### Finding the biaxial strain in the (001) plane that gives Cu2PdSn (P2_1/m) its desired volume per atom

At which biaxial strain in the (001) plane does the volume per atom of Cu2PdSn (P2_1/m) reach 14.719 Å³, within 0.010 Å³? Calculations with r2SCAN in VASP 6.6.1 are used to answer this question. Within this study, a crystal can be computed at -1, -0.5, 0, +0.5 and +1 % only.

A first calculation at 0 % yields 14.772 Å³. It is well established that stretching a crystal usually gives it more volume. As the current result was too high, the setting -1 % was the sensible next choice, and it returned 14.662 Å³. A straight line through the previous two results meets the target at approximately -0.48 %. Running at the nearest available setting, -0.5 %, gives 14.716 Å³. The result falls within the tolerance, which concludes the search.